Selecting from sheets that contain selenium by minimum direct gap

The search covers 12 sheets that contain selenium. For each candidate, VASP calculates the minimum direct gap with rev-vdW-DF2. The target is 0.801 eV, with a tolerance of 0.050 eV.

The following table lists the mean nearest-neighbour distance of each candidate. These values come from earlier calculations.

| candidate | form | mean nearest-neighbour distance (Å) |
|---|---|---|
| GeSn3Se4 | single layer | 2.754 |
| W3TeSe2S3 | 2 layers | 2.485 |
| GaIn3Se4 | 2 layers | 2.596 |
| AgBiP2Se6 | 2 layers | 2.350 |
| In6Se5S | 2 layers | 2.639 |
| Ga3In3Se4S2 | 2 layers | 2.497 |
| Ga4Se3S | single layer | 2.429 |
| Sb4Te4SeS | 2 layers | 2.913 |
| GeSnSe2S2 | single layer | 2.530 |
| PtSnSe3S | single layer | 2.509 |
| Ge2BiSbSe5 | parallel, Se over Se | 2.823 |
| Pt2SnSe4S2 | single layer | 2.478 |

Among sheets that contain selenium, a larger mean nearest-neighbour distance mostly goes with a smaller minimum direct gap. The search uses this to choose the next candidate.

1. Candidate one is AgBiP2Se6. It yields 1.332 eV.
2. The value is too high. PtSnSe3S is calculated next, because its mean nearest-neighbour distance of 2.509 Å is larger. The result is 1.163 eV.
3. The linear estimate through the last two points is a mean nearest-neighbour distance of about 2.850 Å. No remaining candidate matches it exactly. Ge2BiSbSe5 is nearest, at 2.823 Å, and gives 0.614 eV.
4. From the two latest results, a linear estimate puts the target at a mean nearest-neighbour distance of 2.716 Å. The next candidate is GeSn3Se4, whose mean nearest-neighbour distance is 2.754 Å. The calculation gives 0.650 eV.
5. The value is too low. In6Se5S is calculated next, because its mean nearest-neighbour distance of 2.639 Å is smaller. The result is 1.024 eV.

Search outcome: no match. The wanted crystal should have a mean nearest-neighbour distance between 2.639 Å and 2.754 Å, according to the results and the rule that guided the search. The remaining candidates all lie outside this range. Of the crystals computed, GeSn3Se4 came closest, with 0.650 eV.